The task is to find the pressure at which Sb2TeSe2 (R-3m) has a minimum direct gap of 0.811 eV, to within 0.010 eV. Calculations with TPSSh, run in VASP 6.6.1, are used for this. All calculations used structures previously relaxed with HSE06+D3. The admissible settings are 0, 0.5, 1 and 2 GPa, and no values between them are computed.

At 0 GPa, the starting point, the result is 0.871 eV. An extreme setting was used first, and the value it produced is above the target. Because no setting lies further out, the search proceeds inward to 1 GPa, which gives 0.761 eV. The last two results, joined by a straight line, meet the target at about 0.55 GPa. At 0.5 GPa, the available setting closest to this, the result is 0.808 eV. The target is reached within the tolerance after three runs, and the search ends here.